Using PBEsol in Quantum ESPRESSO 7.5, we look for the biaxial strain in the (001) plane that brings the mean nearest-neighbour distance of TlCuSe2 (I-42d) to 2.4614 Å, within 0.0005 Å. Any answer must be taken from the settings that can actually be run, which are -0.75, 0, +0.75 and +1.5 %.

The first run, at +0.75 %, gives 2.4670 Å.
As stretching a crystal usually moves its atoms apart, and the result so far is too high, -0.75 % is tried next. It yields 2.4601 Å.
With the target bracketed by the runs at -0.75 % and +0.75 %, a run at 0 % in between follows. It gives 2.4628 Å.
No setting meets the tolerance. The target of 2.4614 Å lies between the results for -0.75 % and 0 %, which are neighbours among the available settings, but neither is close enough. The nearer of the two is -0.75 %, at 2.4601 Å. A straight line between the two results reaches the target at about -0.39 %.

Summary of runs, earliest first:

| strain (%) | mean nearest-neighbour distance (Å) |
|---|---|
| 0.75 | 2.4670 |
| -0.75 | 2.4601 |
| 0 | 2.4628 |